**Worked example: searching crystals of space group Cmcm for a given volume per atom**

Among 12 crystals of space group Cmcm, we search for one with a volume per atom of 24.98 Å³ within 0.90 Å³, calculating each candidate separately with PBE in the unnamed code. The table gives the known mean atomic mass of the candidates.

| candidate | mean atomic mass (u) |
|---|---|
| Al6Ru | 38 |
| S | 32 |
| Sr | 88 |
| AlCrB | 30 |
| BiP | 120 |
| In2SiS5 | 52 |
| NaH | 12 |
| Sc | 45 |
| ScBe | 27 |
| Si2C | 23 |
| Zr3H | 69 |
| InSb2 | 119 |

Earlier results for crystals of space group Cmcm show that those with a higher mean atomic mass mostly have a larger volume per atom. This guides the choice of the next candidate. The first candidate is InSb2, whose volume per atom comes out as 34.29 Å³. To bring the result down, the search picks a crystal with a lower mean atomic mass: Sr (88 u). It gives 55.58 Å³. The value for Sr went the wrong way, which shows that mean atomic mass alone does not decide the outcome. We go on. To bring the value down, Si2C is calculated (mean atomic mass 23 u, lower): 11.12 Å³. From a linear estimate, the target corresponds to a mean atomic mass near 43 u. The closest remaining crystal is Sc, at 45 u, and its result is 24.69 Å³. Here we have found the crystal in question, and no further run is needed.